Candidates among sheets that contain selenium for a required electron affinity

To find which of 10 sheets that contain selenium has an electron affinity of 4.064 eV within 0.060 eV, calculations with PBE in CP2K were carried out candidate by candidate. The geometries were taken from an earlier relaxation with PBEsol.

Values of the band gap, obtained in earlier calculations, are available for all candidates and are listed below.

```json
[
  {"candidate": "As4Se5S", "band gap (eV)": 0.73},
  {"candidate": "GaIn2Se3", "band gap (eV)": 1.81},
  {"candidate": "Bi2Te2Se", "band gap (eV)": 0.93},
  {"candidate": "HfSnSeS3", "band gap (eV)": 0.00},
  {"candidate": "InSe", "band gap (eV)": 1.59},
  {"candidate": "Sb4Se5S", "band gap (eV)": 0.51},
  {"candidate": "Al4Te2SeS", "band gap (eV)": 1.68},
  {"candidate": "Bi4Se5S", "band gap (eV)": 0.88},
  {"candidate": "Ga2In4TeSe5", "band gap (eV)": 1.18},
  {"candidate": "Zr2Se3S", "band gap (eV)": 0.84}
]
```

For sheets that contain selenium, earlier results indicate that the electron affinity is mostly smaller where the band gap is larger. This was taken into account when the candidates were chosen.

For GaIn2Se3, the first candidate, the calculation gave 3.906 eV.

This result is too low, so a candidate with a smaller band gap was taken next: Al4Te2SeS, with a band gap of 1.68 eV. It gave 4.032 eV.

This crystal was therefore identified as the one sought, after two runs.